The electron affinity of 12 films that contain iodine is calculated one candidate at a time, with PBEsol in VASP, until one reaches 6.2 eV within 0.1 eV. Values of the mean nearest-neighbour distance, taken from earlier calculations, are listed for all candidates.

| candidate | crystal structure | film | mean nearest-neighbour distance (Å) |
|---|---|---|---|
| NaI(110) | rock salt | 6.8 Å | 3.143 |
| CsI(110) | rock salt | 5.4 Å | 3.647 |
| Zn2PI(11-20) | P3m1 | 6.1 Å | 2.357 |
| Zn2AsI(11-20) | P3m1 | 4.2 Å | 2.415 |
| Ba3ICl5(10-10) | – | 14 Å, I at the surface | 3.088 |
| Hg2AsI(11-20) | R3m | 6.7 Å | 2.589 |
| NaIO4(001) | I4_1/a | 11.7 Å | 1.904 |
| BaSrI2F2(11-20) | R-3m | 6.4 Å | 2.832 |
| LiI(110) | rock salt | 10.5 Å | 2.834 |
| Ca2IN(11-20) | R-3m | 7.5 Å | 2.506 |
| BiSI(010) | Pnma | 4.2 Å | 2.729 |
| NaInI2(010) | – | 12 Å, Na at the surface | 3.173 |

Earlier results for films that contain iodine show that a larger mean nearest-neighbour distance mostly goes with a smaller electron affinity. This guides the choice of candidates.

Starting with Ba3ICl5(10-10) gives an electron affinity of 2.9 eV.

The result lies below the target, so Zn2PI(11-20) is tried next, as its mean nearest-neighbour distance is smaller (2.357 Å). It gives 3.5 eV.

The value lies below the target, so NaIO4(001) is chosen for its smaller mean nearest-neighbour distance, 1.904 Å. It yields 6.2 eV.

That is close enough to the target, and this crystal is the one looked for.